We search for the strain along [001] under uniaxial stress that brings the transverse strain of ScNbO4 (P2/c) to 0.3 %, allowing 0.1 %, using r2SCAN in the unnamed code. The setting can take the values -2, -1, +1 and +2 %, and runs at intermediate settings are not possible.

Starting from −2 %, the calculation returns 0.6 %. Setting +1 % is tried next and gives −0.3 %. The choice follows from the last result being too high, since a crystal that is stretched in one direction usually shrinks across it. A straight line through the last two runs reaches the target at about −1.0 %. The nearest available setting is −1 %, which gives 0.3 %. That meets the target of 0.3 % within the tolerance. The search ends after three runs.